This search targets a lattice parameter c of 5.854 Å, within 0.006 Å, for FePdAs2Se2 (P2_1). The variable is the pressure, and PET-OMAD-S calculations in UPET supply each value. We restrict the runs to 0, 2.5, 5, 7.5 and 10 GPa, and no intermediate settings are computed.

Starting at 2.5 GPa, we find 5.820 Å. The value so far is too low. Since pressure usually shortens the lattice parameters, the search moves to 0 GPa, which gives 5.857 Å. With this result inside the tolerance, the search concludes. Interpolating between the runs, we expect exactly 5.854 Å at about 0.20 GPa.